The task is to find which of 14 crystals of space group P-3m1 has a minimum optical phonon frequency of 74.0 cm⁻¹, within 5.0 cm⁻¹. Single-candidate runs with PET-OMAD-S in UPET are used. For each candidate, the bulk modulus from earlier calculations is as follows.

```
candidate  bulk modulus (GPa)
Ti2TaC2N                266.6
La2SO2                   93.9
Cd2SnS3                  70.2
HfTiVN3                 272.6
Al2CuRu3                209.8
In3Pd2                  101.3
Ti2VC2N                 276.4
WMo2N3                  353.4
CaMg2Bi2                 35.4
HfW2Mo3N6               334.6
Al3Pt2                  151.6
Zr2MoN3                 265.7
CuAu5Sn6                 85.3
Ge2Pb                    45.9
```

In earlier results for crystals of space group P-3m1, bulk modulus and minimum optical phonon frequency mostly rise together, with a higher bulk modulus corresponding to a higher minimum optical phonon frequency. Candidates are chosen accordingly.

1. CaMg2Bi2 is taken first. Result: 57.9 cm⁻¹.
2. Below target, so the next choice is CuAu5Sn6, with a higher bulk modulus of 85.3 GPa. It yields 29.8 cm⁻¹.
3. The rule fails for CuAu5Sn6, whose result is further from the target. The bulk modulus is not all that counts. Since the result falls short of the target, the search turns to Al3Pt2, whose bulk modulus is higher, at 151.6 GPa. Its result is 111.5 cm⁻¹.
4. From the last two results, a linear estimate places the target at a bulk modulus of about 121.2 GPa. The candidate nearest to this is In3Pd2, with a bulk modulus of 101.3 GPa. It gives 87.4 cm⁻¹.
5. Above target, so the next choice is La2SO2, with a lower bulk modulus of 93.9 GPa. It yields 78.8 cm⁻¹.

This meets the target within the tolerance, and the search among the crystals ends here.